We search 14 crystals of space group P3m1 that contain selenium for one with a Debye temperature of 221 K, within 5 K, computing candidates one by one with Stillinger-Weber in LAMMPS 22 Jul 2025.

For guidance, the known mean atomic mass of every candidate is listed here.

| candidate | mean atomic mass (u) |
|---|---|
| Zn2Hg2TeSe2S | 106.2 |
| ZnCd3Te2Se2 | 102.0 |
| Zn2HgTeSe2 | 102.8 |
| Zn5HgTe3Se3 | 95.6 |
| ZnCd5Se4S2 | 84.0 |
| Zn6TeSeS4 | 60.6 |
| Cd3Hg3Te5Se | 138.0 |
| Zn3Hg3Te5Se | 126.2 |
| Zn4Te2SeS | 78.5 |
| Zn3Cd3Te5Se | 104.2 |
| Zn3Hg3Se2S4 | 90.3 |
| Zn2Cd2TeSe2S | 84.1 |
| Cd4TeSe3 | 101.8 |
| Cd3HgTe2Se2 | 118.9 |

For crystals of space group P3m1 that contain selenium, earlier results mostly pair a higher mean atomic mass with a lower Debye temperature. Candidates are picked with this in mind. First up is Zn2HgTeSe2: 213 K. Since the result falls short, the next pick has a lower mean atomic mass: Cd4TeSe3 at 101.8 u, yielding 232 K. Above target, so we choose a higher mean atomic mass. ZnCd3Te2Se2 (102.0 u) gives 221 K. The search is therefore over: this crystal meets 221 K.